I want to know at which strain along [001] under uniaxial stress the volume per atom of Zr2HfNbO8 (I-4) comes to 11.187 Å³, within 0.010 Å³. To find out, I run PBE calculations in VASP 6.6.1. For this question, I am limited to -3, -2, -1 and 0 %.

My first run is at -3 %. The result is 11.104 Å³.

My result is too low at this point. Since stretching a crystal usually gives it more volume, the next setting should be -1 %. It gives 11.282 Å³.

Fitting a straight line through the two latest runs, I estimate -2.1 %. At -2 %, the closest setting available, the value is 11.192 Å³.

That meets the tolerance, and the search is complete.